Control of volume per atom in MnAs (Pnma) by biaxial strain in the (001) plane

For MnAs (Pnma), the biaxial strain in the (001) plane is sought at which the volume per atom equals 13.955 Å³ to within 0.009 Å³. Each run uses PET-OMat-S in UPET. The available settings are limited to -1.5, -1, -0.5 and 0 %.

The first run, at -0.5 %, gives 14.084 Å³.

It is known that stretching a crystal usually gives it more volume. With the value so far too high, the search moves to -1.5 %, which yields 13.960 Å³.

This run is within the tolerance, and the search concludes after two runs.